# MgAlInO4 (R3m): volume per atom against share of In replaced by Sc

Which share of In replaced by Sc brings the volume per atom of MgAlInO4 (R3m) to 11.414 Å³? We accept results within 0.020 Å³. Each run is done with SevenNet at the SevenNet-0 level. Runs can be done at 0, 33.3, 66.7 and 100 % and nowhere else. Any answer has to come from one of these settings.

At 0 %, the first calculation gives 11.548 Å³. Run one sat at the edge of the available settings. The value it gave was too high. So the search can only move one way from here. Next up is 66.7 %, which gives 11.248 Å³. A straight line through the last two points hits the target near 30 %. Running at 33.3 %, the closest setting, gives 11.404 Å³. That is close enough to 11.414 Å³. We stop after three runs.